Finding the strain along [010] under uniaxial stress at which CoNi3Si2Ge2 (Pm) reaches a wanted volume per atom

We look for the strain along [010] under uniaxial stress at which CoNi3Si2Ge2 (Pm) has a volume per atom of 12.738 Å³ (to within 0.006 Å³), using PET-OMat-S in UPET 0.3.1. Runs can be performed at -3, -1.5, 0, +1.5 and +3 %, but not at any intermediate setting.

Starting at 0 %, we obtain 12.775 Å³. The value we have is too high, and stretching a crystal usually gives it more volume. This places the next run at -1.5 %, which returns 12.739 Å³. That result meets the target of 12.738 Å³ within the tolerance, and we stop after two runs.